**Finding a crystal with a set transverse speed of sound among crystals of space group P-3m1**

The task is to find, among 12 crystals of space group P-3m1, a crystal whose transverse speed of sound is 3.34 km/s to within 0.09 km/s. Each candidate is calculated separately using SevenNet with SevenNet-0. For each candidate, the mean nearest-neighbour distance from earlier calculations is listed below.

\begin{tabular}{lr}
\hline
candidate & mean nearest-neighbour distance (Å) \\
\hline
Ti6C5N & 2.1494 \\
HfWN2 & 2.2090 \\
Sc3C2Br & 2.3825 \\
Ba3Sc2HfO9 & 2.2689 \\
Zr6C5N & 2.3366 \\
HfTiN2 & 2.1936 \\
Hf6C5N & 2.3037 \\
Fe2Ni9Pt & 2.4785 \\
Ba3Ti2SnO9 & 2.1864 \\
Ba3CdSb2O9 & 2.2120 \\
SrPb2F6 & 2.5554 \\
Ba3HfTi2O9 & 2.1868 \\
\hline
\end{tabular}

I used a trend from earlier results for crystals of space group P-3m1. Those with a larger mean nearest-neighbour distance mostly have a lower transverse speed of sound. I started with Fe2Ni9Pt. Its transverse speed of sound comes out as 2.42 km/s. The value is below the target. I therefore chose Zr6C5N, with its smaller mean nearest-neighbour distance of 2.3366 Å, and got 4.58 km/s. A straight line through the last two results puts the target at a mean nearest-neighbour distance of about 2.4181 Å. Of the remaining candidates, Sc3C2Br comes nearest (2.3825 Å), and it gives 3.34 km/s. This is the crystal I was looking for, so the search ends after three runs.